Looking among crystals of space group R3m for a given longitudinal speed of sound

The question is which of 11 crystals of space group R3m has a longitudinal speed of sound of 6.43 km/s, within 0.10 km/s. We calculate the longitudinal speed of sound one candidate at a time, with PET-OMat-S in UPET 0.3.1.

The table below gives the volume per atom of the candidates, as found in earlier calculations.

```
candidate     volume per atom (Å³)
TiCrSiC                      11.94
Ni2PtRu2Si10                 14.72
MgMnTe2                      33.33
ZnCd4Te4Se                   33.65
Na2Ta3MnO8                   13.00
TaNbMoC2                     12.55
NbCu3Se3S                    22.55
ZnAl4As4Se                   23.58
Al2In3P5                     24.07
HfAlSiC                      14.49
Si4Pb                        24.03
```

For crystals of space group R3m, earlier results suggest that where the volume per atom is larger, the longitudinal speed of sound is mostly lower. That points us toward the next candidate. Our first choice is Na2Ta3MnO8. The result is 4.74 km/s. That is too low, so we turn to a crystal with a smaller volume per atom: TiCrSiC, whose volume per atom is 11.94 Å³. It gives 6.45 km/s. This is the crystal we were looking for, and the search ends here.